## Screening crystals that contain aluminium for a given elastic constant C44

Here we search 10 crystals that contain aluminium for an elastic constant C44 of 13.9 GPa within 3.0 GPa. We run SevenNet-l3i5 calculations in SevenNet 0.13.0, one candidate after the other. The following table gives the volume per atom for each candidate, as obtained in earlier calculations.

| candidate | volume per atom (Å³) |
|---|---|
| CaLaAlO4 (I4mm) | 12.325 |
| La2AlRuO6 (R-3) | 11.978 |
| AlInBiAs (R3m) | 31.915 |
| AlBAs2 (R3m) | 18.903 |
| ZrAlIr4 (F-43m) | 16.712 |
| AlCuRu2 (I-4m2) | 13.594 |
| Al2BiP (R-3m) | 21.400 |
| Hf3Nb3Al6C10 (P-3m1) | 11.653 |
| Al5Cu3Ru2 (P4/mmm) | 13.384 |
| Mn6AlSi (Pm-3) | 11.345 |

We can use what is known about crystals that contain aluminium. In earlier results, those with a larger volume per atom mostly had a lower elastic constant C44, and we choose the next candidate accordingly. Our first calculation is for ZrAlIr4, with a result of 91.3 GPa. Too high. We therefore choose Al2BiP, with a larger volume per atom of 21.400 Å³, and obtain 24.1 GPa. That is too high, so we turn to a crystal with a larger volume per atom: AlInBiAs, with 31.915 Å³. It gives 12.6 GPa. This crystal meets the target of 13.9 GPa within the tolerance, so it is the one we were looking for. The search took three runs.